**Search of crystals that contain aluminium for a wanted melting point**

Which of these 10 crystals that contain aluminium has a melting point of 1779 K, give or take 20 K? One candidate at a time, r2SCAN calculations in VASP 6.6.1 answer that. Melting was simulated with a machine-learned potential, and the result corrected to r2SCAN.

For each candidate, the Debye temperature is available from earlier calculations:

| candidate | elastic Debye temperature (K) |
|---|---|
| HfAl3 (Cu3Au type) | 435 |
| AlAs (zinc blende) | 407 |
| AlSb (zinc blende) | 298 |
| HfAl3 (I4/mmm) | 490 |
| LaAl2 (cubic Laves) | 377 |
| YAl2 (cubic Laves) | 497 |
| AlRu (CsCl type) | 539 |
| Al2Au (antifluorite) | 310 |
| AlPd (CsCl type) | 380 |
| Al2Pt (antifluorite) | 307 |

For crystals that contain aluminium, earlier results suggest that a higher Debye temperature usually comes with a higher melting point, so the choice follows that trend.

First up is Al2Au, which gives 1417 K. The value falls short, so the choice falls on AlAs, which has a higher Debye temperature of 407 K. It gives 1951 K. From a linear estimate, the target should be near a Debye temperature of 376 K. Among the remaining crystals, LaAl2 (377 K) is closest and gives 1627 K. A straight line through the last two results puts the target at a Debye temperature of about 391 K. Of those left, AlPd comes nearest (380 K), and it gives 1787 K. With that, the search is over, since this crystal meets the target within tolerance.